Search of crystals that contain selenium for a specified value of minimum direct gap

Among 9 crystals that contain selenium, which one has a minimum direct gap of 1.022 eV, to within 0.030 eV? Candidates are calculated one after the other with PBE+D3(BJ) in the unnamed plane-wave code. Values of the volume per atom from earlier calculations are available for each candidate and are shown in the table below.

| candidate | structure | volume per atom (Å³) |
|---|---|---|
| In8Se5S3 | Pm | 28.405 |
| FeSe2 | Pnnm | 16.092 |
| BiSb3Te3Se3 | Pm | 29.294 |
| Zr4Se3S5 | Pm | 22.876 |
| Al8Te2Se3S3 | P3m1 | 24.707 |
| In8Te2Se3S3 | P3m1 | 29.435 |
| In2SeS | P3m1 | 27.926 |
| Ga8Te2Se3S3 | P3m1 | 24.663 |
| Zr2SeS3 | P3m1 | 22.441 |

The selection of candidates is guided by earlier results for crystals that contain selenium, in which a larger volume per atom mostly goes with a smaller minimum direct gap.

In2SeS is taken as the first candidate. The calculated minimum direct gap is 0.492 eV. As the result is too low, a candidate with a smaller volume per atom is taken next. For Zr2SeS3 (22.441 Å³), the calculation gives 1.008 eV. The value agrees with the target of 1.022 eV within the tolerance, so this crystal is the one being looked for.